Picking out one of the crystals that contain hafnium by its band gap

We are looking for a crystal among 12 crystals that contain hafnium whose band gap is 3.828 eV to within 0.200 eV. The band gap is calculated for one candidate after another, using revPBE in PySCF. Before these calculations, the structures had been relaxed with another method, PBEsol.

Here are the candidates with their mean atomic mass, which is known in advance.

```
candidate                  mean atomic mass (u)
HfO2 (P4_2/nmc)                              70
Sr2ZrHfO6 (P4/mmm)                           54
HfSnO3 (cubic perovskite)                    69
HfMoN2 (P-3m1)                               76
CaHfO3 (cubic perovskite)                    53
Ba2ZrHfO6 (P4/mmm)                           64
Hf3ZnGa3Co2 (P-6)                           103
HfTiPb2O6 (P4mm)                             74
HfSiC2 (P-4m2)                               58
Hf2Si (I4/mcm)                              128
HfCoSi (half-Heusler)                        89
HfPbO3 (cubic perovskite)                    87
```

Among crystals that contain hafnium, earlier results show that the band gap is mostly smaller when the mean atomic mass is higher. This guided which candidate we tried. The first candidate is Hf3ZnGa3Co2, and its band gap comes out as 0.000 eV. We need to bring the value up, so the next crystal should have a lower mean atomic mass. We pick HfSiC2 (58 u) and get 0.000 eV. The result is below the target. Following the rule of thumb, we turn to a lower mean atomic mass and try CaHfO3 (53 u), which gives 3.861 eV. The crystal CaHfO3 meets the target with 3.861 eV, after three runs.